Our target is a Debye temperature of 169 K, within 20 K, among 13 crystals of two elements. The Debye temperature is calculated one crystal at a time with r2SCAN+rVV10 in VASP. Earlier calculations give us the mean nearest-neighbour distance of every candidate, listed below.

```
candidate    structure  mean nearest-neighbour distance (Å)
SiGe7            P-43m                                2.426
Fe4N             Pm-3m                                2.052
TlI          CsCl type                                3.634
HgPd3       Cu3Au type                                2.830
BP         zinc blende                                1.960
HfIr3       Cu3Au type                                2.783
Si7Sn            I-42m                                2.378
Zr2Pd           I4/mmm                                2.892
Ag3Hg       Cu3Au type                                2.943
Tl2Te5            I4/m                                2.926
HgTe       zinc blende                                2.832
GeSe         rock salt                                2.799
WS2               Pa-3                                2.416
```

For crystals of two elements, earlier results suggest a simple rule: a larger mean nearest-neighbour distance mostly means a lower Debye temperature. We follow it here.

Starting with HfIr3, we get 389 K. Since the result is above the target, we pick Ag3Hg, with a larger mean nearest-neighbour distance of 2.943 Å. Result: 190 K. The value is too high. Going to a larger mean nearest-neighbour distance, the next candidate is TlI at 3.634 Å, giving 118 K. Let's close this search. Our rule and the runs so far tell us the right crystal should sit between 2.943 Å and 3.634 Å in mean nearest-neighbour distance. There is no remaining candidate in that interval. Of everything we computed, Ag3Hg came closest, with 190 K.